### Searching crystals of space group P3m1 that contain sulfur for a given band gap

Which of 12 crystals of space group P3m1 that contain sulfur has a band gap of 2.39 eV, within 0.09 eV? The band gap is calculated with LDA in GPAW 26.7.0, one candidate at a time. Atomic positions and cells were first relaxed with PBE. Each candidate's mean atomic mass, known beforehand, is given below.

```
candidate  mean atomic mass (u)
CdHg2S3                   101.6
Mg3HgS4                    50.2
Zn5Hg3S8                   74.1
MgCdSeS                    61.9
ScCuS2                     43.2
Ge2SnTeS2                  75.9
ZnHg2SeS2                 101.6
MgZn2SeS2                  49.7
Mg3Se2S                    43.8
GaCuS2                     49.3
Cd2SeS                     84.0
Mg2SeS                     39.9
```

Earlier results for crystals of space group P3m1 that contain sulfur suggest that a higher mean atomic mass usually comes with a smaller band gap. The search uses this.

Ge2SnTeS2 comes first. Its band gap is 0.39 eV. The last result is too low. A lower mean atomic mass points to Mg2SeS (39.9 u), which gives 2.41 eV. That matches 2.39 eV within the tolerance. The search stops after two runs.